## The strain along [0001] under uniaxial stress required for a target minimum direct gap in Mg2SnF6 (P-62m)

At which strain along [0001] under uniaxial stress does Mg2SnF6 (P-62m) attain a minimum direct gap of 6.843 eV, to within 0.010 eV? This was determined from GLLB-SC calculations performed with GPAW. These calculations were performed on structures relaxed earlier with PBEsol. Calculations are available only at the following settings: -1, -0.5, 0, +0.5 and +1 %.

At 0 %, the calculation gives 6.787 eV.

This is too low, and since the direction of change is not yet known, a second run was made at -1 %. It gives 6.705 eV.

A linear estimate from the last two results places the target near +0.68 %. At the closest available setting, +0.5 %, we obtain 6.850 eV.

The tolerance is thus satisfied, and the search terminates after three runs.